# Dependence of the minimum direct gap of WTeSe (P-6m2) on biaxial strain in the (0001) plane

The question is which biaxial strain in the (0001) plane brings the minimum direct gap of WTeSe (P-6m2) to 0.635 eV, within 0.020 eV. It is answered by LDA calculations carried out with FLEUR. The calculations used crystal structures relaxed with PBE+D3(BJ). Runs are available at -1.5, -0.75, 0, +0.75 and +1.5 % and at no intermediate or further settings.

The first calculation is done at 0 % and gives 0.731 eV. The result is too high. A second run at −0.75 % is needed to see the direction of the change and gives 0.834 eV. A linear estimate based on the last two runs gives +0.70 %. This is rounded to the nearest available setting, +0.75 %, which gives 0.639 eV. This is sufficiently close to the target of 0.635 eV, so the search ends after three runs.